The aim is to find the share of In replaced by Al at which In4SbAsP2 (Pm) has a mean nearest-neighbour distance of 2.415 Å, within 0.007 Å. The runs use PBEsol in VASP 6.6.1. Runs can be made at 0, 25, 50, 75 and 100 % only.

The first run is made at 75 %. The result is 2.436 Å. This lies above the target. To find the direction, a run at 50 % follows. It yields 2.479 Å.

The target lies in the other direction. The next run is made at 100 %. It gives 2.419 Å. This is within the tolerance, and the search ended.

Each run described above is listed below. The rows follow the order of the runs.

| share replaced (%) | mean nearest-neighbour distance (Å) |
|---|---|
| 75 | 2.436 |
| 50 | 2.479 |
| 100 | 2.419 |